The aim here is a bulk modulus of 210.31 GPa for TiRe (CsCl type), to within 2.00 GPa, by adjusting the share of Re replaced by Fe. Each trial is a calculation with PBEsol in VASP 6.6.1. The calculations can only be carried out at a fixed set of settings, namely 0, 25, 50, 75 and 100 %.

At 75 %, the starting point, the result is 216.22 GPa. The value is above the target, but from one run we cannot yet tell which way the setting should change. A second run at 25 % gives 236.42 GPa. If the result changed in a straight line, the target would lie at about 90 %. The run at 100 %, the nearest available setting, gives 210.76 GPa. This is close enough to the target of 210.31 GPa, so the search stops after three runs.

The table below lists every run described above, in the order in which it was carried out.

<table>
<tr><th>share replaced (%)</th><th>bulk modulus (GPa)</th></tr>
<tr><td>75</td><td>216.22</td></tr>
<tr><td>25</td><td>236.42</td></tr>
<tr><td>100</td><td>210.76</td></tr>
</table>